Finding the share of Mo replaced by Ru at which WMo (Amm2) reaches a target density

Using r2SCAN in VASP 6.6.1, we look for the share of Mo replaced by Ru that brings the density of WMo (Amm2) to 15.875 g/cm³, within 0.060 g/cm³. We're limited here, because the only settings available for a run are 0, 33.3, 66.7 and 100 %.

First we try 66.7 %. That gives 15.431 g/cm³. The value falls short, and with only one point we don't know which way to go. A second run at 0 % gives 14.666 g/cm³. We stepped the wrong way there. Going to 100 %, on the opposite side, gives 15.911 g/cm³. That is within the tolerance of the target, so the search stops here. Exactly 15.875 g/cm³ would come at about 97.5 %, interpolating between the runs.